Wanted is the pressure at which the volume per atom of MnCd2Rh (Heusler) comes to 16.315 Å³, give or take 0.040 Å³. The answer comes from calculations with PBE in VASP 6.6.1. The available settings are limited to 0, 1.5, 3, 4.5 and 6 GPa.

The search begins at 0 GPa, which gives 17.183 Å³. So far the value is too high. It is known that pressure lowers the volume per atom. This points to 3 GPa as the next setting. The result is 16.727 Å³. A straight line through the last two runs reaches the target near 5.7 GPa. The nearest available setting is 6 GPa, which gives 16.338 Å³. The result is close enough to the target. No further runs are needed.

The runs, in the order in which they were made, are as follows.

| pressure (GPa) | volume per atom (Å³) |
|---|---|
| 0 | 17.183 |
| 3 | 16.727 |
| 6 | 16.338 |